A crystal with a set surface energy among films with (11-20) faces

The task is to find a crystal with a surface energy of 1.651 J/m², within 0.100 J/m², among 14 films with (11-20) faces. Calculations run one by one with PBE in Quantum ESPRESSO 7.5. The mean nearest-neighbour distance of each candidate is known from earlier calculations. The table below lists them.

| candidate | crystal structure | film | mean nearest-neighbour distance (Å) |
|---|---|---|---|
| RuMoN2(11-20) | P6_3/mmc | 7.2 Å | 2.0453 |
| RhRu(11-20) | R-3m | 5.4 Å | 2.5565 |
| SrCaTeS(11-20) | R3m | 8.8 Å | 2.8595 |
| InAlN2(11-20) | P3m1 | 10.0 Å | 1.9334 |
| BeCdHgTe3(11-20) | P3m1 | 6.7 Å | 2.6212 |
| CaCuP(11-20) | P6_3/mmc | 4.0 Å | 2.4273 |
| Sr2AgAuBi2(11-20) | P-6m2 | 4.9 Å | 2.9213 |
| Cd2AsCl(11-20) | P3m1 | 4.5 Å | 2.5642 |
| NaYO2(11-20) | R-3m | 6.8 Å | 2.1956 |
| ZrTiN2(11-20) | P-6m2 | 9.2 Å | 2.0968 |
| SrCaCu2Sb2(11-20) | P-3m1 | 6.8 Å | 2.7525 |
| HfNbC2(11-20) | P-6m2 | 9.6 Å | 2.1879 |
| ZnCdO2(11-20) | R3m | 6.9 Å | 1.9830 |
| CdPbSeS(11-20) | P3m1 | 8.1 Å | 2.6472 |

For films with (11-20) faces, earlier results link mean nearest-neighbour distance and surface energy. A larger mean nearest-neighbour distance mostly means a lower surface energy. The next candidate is chosen on that basis.

First: Cd2AsCl(11-20). Result: 0.077 J/m². That is too low. Next comes a crystal with a smaller mean nearest-neighbour distance: RuMoN2(11-20), at 2.0453 Å. It gives 1.630 J/m². This is the crystal the search was for. The search ends.